Lattice parameter b among crystals of space group P2/m

Which of 12 crystals of space group P2/m has a lattice parameter b of 4.066 Å, within 0.030 Å? The lattice parameter b is calculated with rev-vdW-DF2 in VASP 6.6.1, one candidate at a time.

Already known for all candidates is the mean atomic mass, listed here:

<table>
<tr><th>candidate</th><th>mean atomic mass (u)</th></tr>
<tr><td>HfPdSe4</td><td>100.1</td></tr>
<tr><td>CoAgTe4</td><td>112.9</td></tr>
<tr><td>PtReSe4</td><td>116.2</td></tr>
<tr><td>PdMoSe4</td><td>86.4</td></tr>
<tr><td>PdPtTe4</td><td>135.3</td></tr>
<tr><td>HfSnTe4</td><td>134.6</td></tr>
<tr><td>PtMoS4</td><td>69.9</td></tr>
<tr><td>SbAsTeSe2</td><td>96.4</td></tr>
<tr><td>TaV2ReS8</td><td>60.5</td></tr>
<tr><td>VPtTe4</td><td>126.1</td></tr>
<tr><td>PdWSe2S2</td><td>85.4</td></tr>
<tr><td>HfVTe2S2</td><td>91.5</td></tr>
</table>

For crystals of space group P2/m, mean atomic mass and lattice parameter b mostly rise together in earlier results. A higher mean atomic mass thus points to a larger lattice parameter b. This rule is limited to crystals of space group P2/m.

1. For the first candidate, HfSnTe4, the lattice parameter b is 3.950 Å.
2. Too low. Next comes PdPtTe4, whose mean atomic mass is higher at 135.3 u. Its result is 4.072 Å.

The result matches the target within the tolerance. The search ends with this crystal after two runs.